# A target longitudinal speed of sound sought within crystals of three elements

The aim is to identify, among 10 crystals of three elements, one whose longitudinal speed of sound equals 5.5 km/s within 0.2 km/s. Each candidate is calculated separately in MACE 0.3.16 using MACE-MPA-0.

The following table lists the mean nearest-neighbour distance of the candidates, taken from previous calculations.

| candidate | structure | mean nearest-neighbour distance (Å) |
|---|---|---|
| CrMoN2 | Pmm2 | 2.0905 |
| Fe9NiPd2 | P4/mmm | 2.5232 |
| Si9Sn2C | P3 | 2.2333 |
| CuAuSn2 | Pnnm | 2.7159 |
| Al3AsP2 | P3m1 | 2.3905 |
| MnFe2Co | Pmmm | 2.4675 |
| SrCuGe3 | Fmm2 | 2.6684 |
| Al3NiAg | R3m | 2.6366 |
| WMo5C6 | Amm2 | 2.1889 |
| Mg2TiB6 | C2/m | 1.9528 |

Previous results for crystals of three elements suggest that the longitudinal speed of sound is mostly lower when the mean nearest-neighbour distance is larger, and the candidates are chosen accordingly.

The initial calculation, for Al3AsP2, returns 7.3 km/s. That is too high, so the next candidate has a larger mean nearest-neighbour distance: Al3NiAg, at 2.6366 Å. It gives 5.1 km/s. Linear estimation from the two latest results points to a mean nearest-neighbour distance near 2.5919 Å. The remaining candidate closest to this is Fe9NiPd2 (2.5232 Å), for which the result is 5.5 km/s. This lies within the tolerance around the target of 5.5 km/s, so this crystal is the one sought. The search required three runs.